The question in this section is which of 16 crystals that contain hafnium has a Young's modulus of 134 GPa, to within 10 GPa. The Young's modulus was calculated one candidate at a time with PET-OMAD-S in UPET 0.3.1.

The following table shows the mean nearest-neighbour distance of each candidate, which was obtained in earlier calculations.

| candidate | structure | mean nearest-neighbour distance (Å) |
|---|---|---|
| HfTaNb2N4 | P2/m | 2.1908 |
| HfTa2CN2 | P3m1 | 2.1994 |
| HfTiTa2Si8 | Pm | 2.5150 |
| Hf3NbAlSi3 | Pm | 2.5597 |
| HfCo2Si2 | I4/mmm | 2.3425 |
| HfTaC2 | R-3m | 2.2441 |
| HfW3Si4 | Pmm2 | 2.5230 |
| HfTaB4 | Pmmm | 2.0030 |
| Zr3HfN4 | P-3m1 | 2.2593 |
| HfNiRuSi2 | I-4m2 | 2.4252 |
| HfIr3 | Cu3Au type | 2.7729 |
| ZrHfTa2W2 | Pmma | 2.8396 |
| HfTiN | Pmn2_1 | 2.1214 |
| ZrHfTiN3 | P-3m1 | 2.1915 |
| Hf2SN2 | P6_3/mmc | 2.2345 |
| Hf4ZnSi | I422 | 2.7205 |

The choice of candidates was guided by earlier results for crystals that contain hafnium, in which a larger mean nearest-neighbour distance is mostly accompanied by a lower Young's modulus.

The calculation for HfTaC2, the first candidate, gives 422 GPa.

The value is above the target, so the next candidate has a larger mean nearest-neighbour distance. This is ZrHfTa2W2 (2.8396 Å), which gives 130 GPa.

This is within the tolerance, so this crystal is the one that was being looked for.